Which of 11 crystals that contain palladium has a mean nearest-neighbour distance of 2.4856 Å, within 0.0200 Å? The mean nearest-neighbour distance is calculated with optB88-vdW in SIESTA 5.4.2, one candidate at a time.

The mean atomic mass of the candidates, known in advance, is listed below.

| candidate | structure | mean atomic mass (u) |
|---|---|---|
| Pd3IrSi3Ge | Pm | 84 |
| NiPdIrSi6 | Imm2 | 58 |
| Ni2Pd4Ge2Sn | Pm | 90 |
| MgCuPdSn | F-43m | 78 |
| MnPd | CsCl type | 81 |
| CoNiPdSi6 | Imm2 | 44 |
| Pd4Si3Ge | P2_1 | 73 |
| NiPdPt2Ge4 | P2_1 | 106 |
| PdBiTe | P2_13 | 148 |
| ZrPd | CsCl type | 99 |
| SrPd2Ge2 | I4/mmm | 89 |

Earlier results for crystals that contain palladium show that those with a higher mean atomic mass mostly have a larger mean nearest-neighbour distance. This guides the choice among the candidates.

First comes SrPd2Ge2. Its mean nearest-neighbour distance is 2.7273 Å. This is too high, so the next candidate has a lower mean atomic mass: NiPdIrSi6, at 58 u. It gives 2.4114 Å. The last two results, joined by a straight line, call for a mean atomic mass near 65 u. Among those left, Pd4Si3Ge (73 u) is closest. It gives 2.4844 Å. The result lies within the tolerance, so this crystal is the one sought. The search took three runs.